## The mean nearest-neighbour distance of AlGa3B2N6 (Cm) as a function of pressure

We seek the pressure that brings the mean nearest-neighbour distance of AlGa3B2N6 (Cm) to 1.6839 Å. The tolerance is 0.0020 Å. Calculations use PBEsol in VASP. Calculations are available only at 0, 2.5, 5 and 10 GPa.

A first run at 0 GPa yields 1.6985 Å. So far the value is too high. The next setting is 2.5 GPa, chosen because pressure usually brings the atoms closer together. It gives 1.6936 Å.

Still short of the target. A run further on, at 10 GPa, yields 1.6799 Å. Since the target lies between the runs at 2.5 GPa and 10 GPa, we choose 5 GPa. It gives 1.6889 Å. Results for 5 GPa and 10 GPa enclose the target of 1.6839 Å. These settings are neighbours, and both miss the tolerance. The best result is 1.6799 Å, for 10 GPa. Interpolating linearly gives an estimate of about 7.8 GPa.